# Search over pressure for a target lattice parameter c in Ba2ZrTiO6 (P4/mmm)

The aim is to determine the pressure for which Ba2ZrTiO6 (P4/mmm) attains a lattice parameter c of 8.107 Å, within a tolerance of 0.004 Å. The calculations are carried out in GPAW with PBEsol. Calculations are available only at the following settings: 0, 1.5, 3, 4.5 and 6 GPa.

The initial setting is 0 GPa, and the corresponding result is 8.131 Å.

So far the result is too high. It is known that pressure usually shortens the lattice parameters. The search therefore moves to 1.5 GPa, which yields 8.108 Å.

The deviation from the target is within the tolerance, and the search stops here.